Here the task is to find which biaxial strain in the (001) plane gives Sb4Te3Se3 (P2/m) a volume per atom of 29.92 Å³, within 0.04 Å³, and r2SCAN+D3(BJ) calculations in VASP 6.6.1 do the work. Now, runs can be done at -1, 0, +1 and +2 %, but not at any other setting.

Beginning at +2 %, the result is 30.46 Å³. What we have so far is too high. Physics helps here: stretching a crystal usually gives it more volume. Following that, the next setting is +1 %, and it gives 30.20 Å³.

From the last two runs, a straight line suggests about -0.1 %. So 0 % is next, being the nearest we have, and it comes out at 29.92 Å³. So we have hit the target of 29.92 Å³ within the tolerance, and it took three runs in total.